Screening crystals of space group P4/mmm by maximum zone-centre phonon frequency without LO shift

This entry searches 10 crystals of space group P4/mmm for one with a maximum zone-centre phonon frequency without LO shift of 313.5 cm⁻¹, allowing 20.0 cm⁻¹. I calculate candidates in turn with PBEsol, using VASP. Earlier calculations already give the mean nearest-neighbour distance for every candidate. These values are collected in the following table.

| candidate | mean nearest-neighbour distance (Å) |
|---|---|
| CaSn2PbO6 | 2.1838 |
| AlNi | 2.4786 |
| In4AuPd | 2.7709 |
| Rb2NaBiF6 | 2.3578 |
| Fe2PdRu | 2.5444 |
| Ti2Al5Co | 2.6679 |
| Sr2NbPbO6 | 2.2061 |
| Rb2LiBiCl6 | 2.7776 |
| Ca6SbPN2 | 2.5552 |
| NbInGe2O6 | 2.1113 |

Earlier results for crystals of space group P4/mmm show that those with a larger mean nearest-neighbour distance mostly have a lower maximum zone-centre phonon frequency without LO shift. This guides the choice of the next candidate.

The calculation for Fe2PdRu, the first candidate, gives 237.3 cm⁻¹. The result is below the target. I turn to a crystal with a smaller mean nearest-neighbour distance, AlNi (2.4786 Å), which gives 303.6 cm⁻¹. That matches the target of 313.5 cm⁻¹, and the search stops after two runs.